The aim is to find the biaxial strain in the (100) plane at which CeRu2Si2 (I4/mmm) has a mean nearest-neighbour distance of 2.5006 Å, to within 0.0030 Å. Runs are made with MACE-MPA-0 in MACE. The calculations are limited to -3, -2, -1 and 0 %, and no other settings are possible.

A first calculation at 0 % gives 2.5592 Å. The value so far is too high. Since stretching a crystal usually moves its atoms apart, the next setting should lie on the side that corrects this, so the next run uses -1 %. It gives 2.5401 Å. Drawing a straight line through the last two points puts the target near -3.1 %. We run at -3 %, the closest setting, and get 2.5025 Å. Since this lies within the tolerance, the setting is accepted and the search ends.

For reference, here are the runs described above, listed in the order they were done.

| strain (%) | mean nearest-neighbour distance (Å) |
|---|---|
| 0 | 2.5592 |
| -1 | 2.5401 |
| -3 | 2.5025 |